Looking for the biaxial strain in the (100) plane that gives Zn5Cd5Te8S2 (Cm) a density of 5.722 g/cm³ (within 0.010 g/cm³). Using PBEsol in the unnamed code. We can compute at -1, 0, +1 and +2 % and at no other settings.

Initial setting 0 %. Got 5.647 g/cm³.

The result is too low. From physics, stretching a crystal usually lowers its density. So the search goes to -1 %. It gives 5.719 g/cm³. This is within the tolerance of the target. The search ends.